Which of the crystals of space group Pm has the wanted effective electron mass?

We search 15 crystals of space group Pm for a crystal whose effective electron mass is 0.31 mₑ to within 0.02 mₑ. Each candidate is calculated separately with PBEsol, using VASP 6.6.1.

The band gap of each candidate is known from earlier calculations and is listed in the table below.

| candidate | band gap (eV) |
|---|---|
| Mg3ZnCd4Te5Se3 | 0.9 |
| Al8As5P3 | 1.2 |
| Zn2BeHgTe4 | 0.8 |
| LaYH2O4 | 3.9 |
| Na2Li2ScNbN4 | 0.9 |
| Al3GaInAs2P3 | 0.9 |
| CsNaH2O2 | 2.5 |
| Zn3CdSeS3 | 1.5 |
| Ga6SbAsP4 | 0.4 |
| Cu3AgSb4S8 | 0.7 |
| Mg4ZnCdO6 | 2.4 |
| K2NaTaNb2O9 | 1.9 |
| CsRbGe2I6 | 2.0 |
| Mg7ZnCd2Te10 | 1.5 |
| Ba4ClF7 | 6.1 |

We can use a trend from earlier results for crystals of space group Pm: those with a larger band gap mostly show a larger effective electron mass.

Ga6SbAsP4 is the first candidate. Its result is 0.08 mₑ.

This is too low, so we move to a crystal with a larger band gap: CsRbGe2I6, with 2.0 eV. It gives 0.52 mₑ.

From a straight line through the two most recent results, the target corresponds to a band gap of about 1.2 eV. The closest remaining crystal is Al8As5P3 (1.2 eV), with a result of 0.31 mₑ.

The result is within the tolerance, so this is the crystal we were looking for.